This search targets a band gap of 1.0 eV, within 0.1 eV, among 8 crystals of space group Pm that contain nitrogen. Each candidate is calculated separately with WC in SIESTA. The structures used here were obtained from an earlier relaxation with r2SCAN.

The table lists each candidate with its known mean atomic mass.

```
candidate,mean atomic mass (u)
Ta2AlCN2,71.48
Si4GePbN8,36.02
SiGe2Sn3N8,45.82
TiTa2CN2,74.97
HfSi4GeN8,33.97
Ta2NbCN2,82.47
Si4GeSnN8,29.70
Ta2VCN2,75.48
```

Guided by earlier results for crystals of space group Pm that contain nitrogen, in which the band gap is mostly smaller where the mean atomic mass is higher, the search proceeds accordingly.

1. Starting with Ta2NbCN2, we obtain a band gap of 0.0 eV.
2. This is too low, so a crystal with a lower mean atomic mass follows: Ta2AlCN2, with 71.48 u. It gives 0.0 eV.
3. The result falls short of the target. We turn to Si4GePbN8, whose mean atomic mass is lower at 36.02 u, and obtain 1.8 eV.
4. Linear estimation gives a mean atomic mass of about 51.78 u for the target. Among the candidates left, SiGe2Sn3N8 lies nearest at 45.82 u, and its result is 1.0 eV.

With the target of 1.0 eV met, this crystal is the one sought, found after four runs.